Using Quantum ESPRESSO with rev-vdW-DF2, runs at several settings were made to find the pressure at which the volume per atom of Al2Au (antifluorite) is 17.84 Å³, within 0.10 Å³. Only the settings 0, 4, 8, 12 and 16 GPa were available for the runs.

At 8 GPa, the first calculation gives 17.31 Å³. It is known that pressure lowers the volume per atom. As the current value was too low, this pointed towards 0 GPa, and that run returned 18.45 Å³. A linear estimate from the last two runs puts the target near 4.3 GPa, so I chose the nearest available setting, 4 GPa, where the result is 17.83 Å³. As this falls within the allowed deviation from 17.84 Å³, the search stopped here, having taken three runs in total.